The task is to find, among 10 crystals that contain tin, a crystal with a density of 3.33 g/cm³ give or take 0.20 g/cm³. We work through the candidates one by one, using PBEsol in VASP.

Here is the mean atomic mass of each candidate, known before the search begins.

```
candidate         structure  mean atomic mass (u)
SnH2                   P2_1                 40.24
CsSnF3     cubic perovskite                 61.72
SnSe                   P4mm                 98.84
ZrSn2                  Fddd                109.55
Mn3Sn2Cl             P6/mmm                 72.95
Sn3Bi                 Fm-3m                141.28
SrLi2SnS4             I-42m                 43.56
AuPdSn2               P-3m1                135.20
NaSnI3     cubic perovskite                104.48
BaSn5                P6/mmm                121.81
```

Earlier results show that, for crystals that contain tin, the density is mostly higher where the mean atomic mass is higher. This is the rule we use to pick candidates.

1. The first candidate is ZrSn2, and its density comes out at 8.21 g/cm³.
2. The value lies above the target, so we turn to SrLi2SnS4, whose mean atomic mass of 43.56 u is lower. It comes out at 3.34 g/cm³.

This is the crystal that meets the target, found after two runs.